Ga2AsP (P3m1): which biaxial strain in the (10-10) plane gave the density we were after

We wanted to find the biaxial strain in the (10-10) plane at which Ga2AsP (P3m1) had a density of 4.703 g/cm³, give or take 0.010 g/cm³. For that we ran PET-OMat-S in UPET. Only the settings -3, -2, -1 and 0 % are admissible for the calculations.

The first run, at 0 %, gave 4.565 g/cm³. At this point the value was too low. We knew that stretching a crystal usually lowers its density, so we moved to −2 %, which gave 4.698 g/cm³. This result was close enough to the target of 4.703 g/cm³, and the search ended after two runs.